### A screen of crystals of space group Pmmm for a chosen formation energy

Here the aim was a formation energy of -0.7399 eV/atom, within 0.0900 eV/atom, among 10 crystals of space group Pmmm. Each candidate was calculated in turn at the r2SCAN level in the unnamed plane-wave code. Each candidate's mean atomic mass, known in advance, appears in the table below.

| candidate | mean atomic mass (u) |
|---|---|
| NiCuPdSb | 87.6 |
| Ge4Se3S | 69.9 |
| Li5MoAsPN | 27.8 |
| SiGe2SnO8 | 35.0 |
| Sn4Se3S | 93.0 |
| Al4CoNi2Rh | 48.4 |
| Zr3SiO8 | 35.8 |
| Pb4Se3S | 137.2 |
| ZrSiGe2O8 | 32.7 |
| Al6Cu5Rh | 48.5 |

Earlier results for crystals of space group Pmmm show that those with a higher mean atomic mass mostly have a higher formation energy, and this trend guided the choice of candidates.

For SiGe2SnO8, the first candidate, the calculated formation energy is -1.9622 eV/atom. With the value below the target, we turned to Ge4Se3S, whose mean atomic mass is higher at 69.9 u, giving -0.1345 eV/atom. Assuming a linear relation between the last two points, the target corresponds to a mean atomic mass of roughly 58.3 u. Among the candidates left, Al6Cu5Rh is closest at 48.5 u, and it yields -0.3803 eV/atom. Next, Zr3SiO8 was chosen for its lower mean atomic mass of 35.8 u, since the previous value was too high. It yields -3.0949 eV/atom. From the last two results, a straight line meets the target at a mean atomic mass of roughly 46.8 u. Among those left, Al4CoNi2Rh is nearest with 48.4 u, and its result is -0.7385 eV/atom. With this result within the tolerance, the crystal meets the target of -0.7399 eV/atom, and no further candidates were examined.